Among 12 crystals that contain molybdenum, we look for a density of 5.506 g/cm³, within 0.200 g/cm³, by computing one candidate at a time with PET-MAD-S 1.6 in UPET 0.3.1.

The following table gives the known mean atomic mass of each candidate.

```json
[
  {"candidate": "ZrTi2MoSi4", "structure": "Pmmm", "mean atomic mass (u)": 49},
  {"candidate": "MgCdMo2O8", "structure": "P2", "mean atomic mass (u)": 38},
  {"candidate": "HfCdMoO6", "structure": "P312", "mean atomic mass (u)": 54},
  {"candidate": "ZrHfW2Mo2", "structure": "Imm2", "mean atomic mass (u)": 138},
  {"candidate": "WMoO6", "structure": "P4cc", "mean atomic mass (u)": 47},
  {"candidate": "W2Mo2Si7Ge", "structure": "P4mm", "mean atomic mass (u)": 69},
  {"candidate": "NbAl3Cu3Mo", "structure": "Pm", "mean atomic mass (u)": 58},
  {"candidate": "Nb5MoP3C3", "structure": "P3m1", "mean atomic mass (u)": 57},
  {"candidate": "Mo2N", "structure": "P6_3/mmc", "mean atomic mass (u)": 69},
  {"candidate": "TaMo3As4", "structure": "Cmc2_1", "mean atomic mass (u)": 96},
  {"candidate": "ZrHfMo4N6", "structure": "P-3m1", "mean atomic mass (u)": 61},
  {"candidate": "TiAl6Mo", "structure": "Cmmm", "mean atomic mass (u)": 38}
]
```

Earlier results for crystals that contain molybdenum show that those with a higher mean atomic mass mostly have a higher density, and this guides the choice of candidates.

1. The first candidate is WMoO6, whose density comes out at 5.710 g/cm³.
2. The value exceeds the target. We therefore choose MgCdMo2O8, whose mean atomic mass is lower at 38 u, and obtain 5.404 g/cm³.

The crystal thus meets the target of 5.506 g/cm³, and no further candidate is needed.